We look for a crystal with a minimum direct gap of 8.09 eV, allowing 0.20 eV, among 14 crystals that contain silicon. One candidate at a time is calculated with HSE06 in VASP 6.6.1. The crystal structures were relaxed beforehand with PBEsol, a different method from the one used for the values here.

The following table gives the known mean atomic mass of every candidate.

```
candidate              mean atomic mass (u)
Si5Ge (Imm2)                          35.51
SiSnS4 (C2)                           45.84
HfSi2O6 (C222)                        36.74
TiSi3O8 (R3m)                         21.68
Hf3Si3N8 (Pm)                         52.27
WSiGe (P3_212)                        94.85
SiGe2Sn (P-4m2)                       73.01
ZrHfSi2O8 (I-4m2)                     37.82
Si7Ge5 (P3m1)                         46.65
TiPtSi (half-Heusler)                 90.34
SiO2 (P3_221)                         20.03
Os2Si3 (P-4c2)                        92.94
SnSiO4 (C222_1)                       35.13
SiPbP2 (P3m1)                         74.31
```

To choose among the candidates, we use what earlier results for crystals that contain silicon show: a higher mean atomic mass mostly comes with a smaller minimum direct gap.

The first candidate is TiSi3O8, with a minimum direct gap of 6.12 eV.

Because this is too low, we try SiO2, which has a lower mean atomic mass (20.03 u), and obtain 7.97 eV.

This crystal is the one that was looked for, so the search ends here.